To find which of 12 sheets that contain selenium reaches an electron affinity of 5.493 eV, to within 0.060 eV, the candidates go through rev-vdW-DF2 calculations in Quantum ESPRESSO 7.5 one at a time. Earlier calculations give the band gap of each candidate, as listed below.

```
candidate	form	band gap (eV)
GeSnTeSe	4 layers	0.62
As2Se3	single layer	0.75
InSe	3 layers	1.24
Pt3Se4S2	2 layers	0.47
WMoSe4	single layer	1.50
ZrSe2	4 layers	0.28
PtSe2	2 layers	0.30
Bi2Se3	3 layers	0.40
Hf3Se5S	single layer	0.71
Mg2Al2Se5	2 layers	1.29
PbBi2Se4	2 layers	0.50
ZrSeS	4 layers	0.55
```

Among sheets that contain selenium, a larger band gap has mostly gone with a smaller electron affinity in earlier results, and the search uses this to pick candidates.

1. For PbBi2Se4, the first candidate, the result is 5.313 eV.
2. The value is below the target, so the next choice is Bi2Se3, with a smaller band gap of 0.40 eV, and it gives 5.355 eV.
3. The value falls short, which calls for a smaller band gap. Next comes PtSe2, with 0.30 eV, and it yields 4.834 eV.
4. The result for PtSe2 moved away from the target, against the rule of thumb, so band gap is not all that counts. The search continues. Since the result is too low, the search turns to ZrSe2, whose band gap is smaller at 0.28 eV. Its result is 5.443 eV.

That matches the target of 5.493 eV within the tolerance, so the search ends with this crystal.